The target is a minimum direct gap of 0.953 eV, within 0.100 eV. The candidates are 16 crystals of space group Amm2. They are calculated one after the other with r2SCAN in VASP.

Earlier calculations give the volume per atom for each candidate. The values are listed below.

```
candidate   volume per atom (Å³)
SnPbSeS                     27.1
Be3CdSeS3                   17.8
KLaZr2O6                    14.2
Al2Ga2SbP3                  22.4
Sr2HfPbO6                   14.5
CsGeIBr2                    39.0
Ba3SrTi2O8                  14.9
NaLiTa2O6                   12.3
TaNb2AsO10                  15.9
Y5GaN6                      16.2
ZnGeO3                      14.3
MgCd3S4                     24.7
CsPbIBr2                    44.8
GaIn3P4                     24.3
AlIn3Sb2P2                  28.7
CsSnIBr2                    42.3
```

Earlier work on crystals of space group Amm2 links volume per atom to minimum direct gap. A larger volume per atom mostly comes with a smaller minimum direct gap. The choice of candidates follows this. For the first candidate, MgCd3S4, the minimum direct gap is 1.984 eV. The result is above the target, so we pick a crystal with a larger volume per atom. This is CsGeIBr2, with 39.0 Å³. It yields 1.030 eV. Its result lies within the tolerance of the target value, 0.953 eV. This crystal is the one sought.